**Which of the crystals of 5 elements reaches the wanted band gap**

This section follows a search through 13 crystals of 5 elements for a band gap of 1.50 eV, with a tolerance of 0.10 eV, where each candidate was calculated in turn with LDA in Quantum ESPRESSO. The geometries were taken from an earlier relaxation with r2SCAN.

The following table gives the known mean atomic mass of each candidate.

```
candidate              mean atomic mass (u)
MgAg2HgAs2S6 (P1)                      65.2
LaTiAlPbO6 (P4/nmm)                    51.7
MgAl2Ga2CdO8 (Imm2)                    32.7
Zr2HfMoC2N2 (Cm)                       63.6
MgZnCdHgTe4 (Aem2)                    114.1
Ge3Sb2Te3Se2S (Cm)                     94.0
Mg2Ag4GeSnSe8 (C2)                     81.4
Al8SbAs4PN2 (Fmm2)                     43.5
BaSrTiNbO6 (Pmmm)                      46.2
Na2CaYCuS4 (P-42m)                     40.8
Al5In3Sb3As2P3 (Pm)                    68.0
LaTiAlPbO6 (P4_2/mmc)                  51.7
CsKPO3F (Pnma)                         38.6
```

Among crystals of 5 elements, a higher mean atomic mass has mostly gone along with a smaller band gap in earlier results, which served as a guide in this search. The search begins with CsKPO3F, which gives a band gap of 4.54 eV. Since the result lies above the target, the next candidate has a higher mean atomic mass. It is Ge3Sb2Te3Se2S, at 94.0 u, and it gives 0.37 eV. From a straight line through the last two results, the target should lie at a mean atomic mass of about 79.0 u. Among the remaining crystals, Mg2Ag4GeSnSe8, at 81.4 u, is closest and gives 0.25 eV. Contrary to the rule of thumb, Mg2Ag4GeSnSe8 takes the value further from the target, which shows that the mean atomic mass does not decide everything, and the search continues. As the result falls short of the target, Zr2HfMoC2N2, with a lower mean atomic mass of 63.6 u, is calculated next and gives 0.00 eV. The result for Zr2HfMoC2N2 moved away from the target, against the rule of thumb, so the mean atomic mass is evidently not all that counts. The search goes on. Being too low, the result leads to Na2CaYCuS4, a candidate with a lower mean atomic mass of 40.8 u. Its calculation gives 1.46 eV. The value is close enough to 1.50 eV to identify this crystal as the one sought, after five runs.